## Screening crystals that contain tin for a target formation energy

Which of these 9 crystals that contain tin comes to a formation energy of -0.13 eV/atom within 0.03 eV/atom? Candidates are taken one at a time, with PBE+D3(BJ) calculations in GPAW 26.7.0. The mean atomic mass is available for all the candidates, as follows.

| candidate | structure | mean atomic mass (u) |
|---|---|---|
| CdSnO2 | P4mm | 65.8 |
| SnAsF | P3m1 | 70.9 |
| Mo3SnTe8 | Pm | 118.9 |
| Zr2TiSnS8 | P2/m | 50.5 |
| PtSnS4 | P2/m | 73.7 |
| Sn2Te2SeS | Cm | 100.6 |
| TaW2SnS8 | Pmm2 | 77.0 |
| NbSn2Te3Se3 | P3m1 | 105.6 |
| MgSnTe2 | P-6m2 | 99.6 |

Previous results suggest that, for crystals that contain tin, the formation energy is mostly higher where the mean atomic mass is higher. Candidates are picked with this in mind.

The calculation for SnAsF, the first candidate, gives -0.67 eV/atom. Below target, hence a candidate with a higher mean atomic mass: Sn2Te2SeS, with 100.6 u, giving -0.25 eV/atom. The last two results, joined by a straight line, point to a mean atomic mass of about 109.1 u. Running NbSn2Te3Se3 (105.6 u), the nearest remaining, gives -0.30 eV/atom. NbSn2Te3Se3 does not follow the rule of thumb: its result is further from the target. Mean atomic mass alone is not enough to guide the choice, and we go on. Since that is too low, Mo3SnTe8 is run next for its higher mean atomic mass (118.9 u). It gives -0.14 eV/atom. This crystal is the one sought, and the search ends.